The question was at which pressure the mean nearest-neighbour distance of VFeP2S6 (C2) reached 2.1276 Å, within 0.0009 Å. We answered it with rVV10 calculations in the unnamed code. We could run the calculations at 0, 1, 2, 3 and 4 GPa and at no other settings.

We started at 0 GPa. The result was 2.1415 Å. Pressure usually brings the atoms closer together. The value so far was too high, so this fixed the side to search. We ran 1 GPa and obtained 2.1367 Å. We drew a straight line through the last two results. It hit the target near 2.9 GPa. We ran the closest setting, 3 GPa, and got 2.1278 Å. That fell within the tolerance. No further run was needed.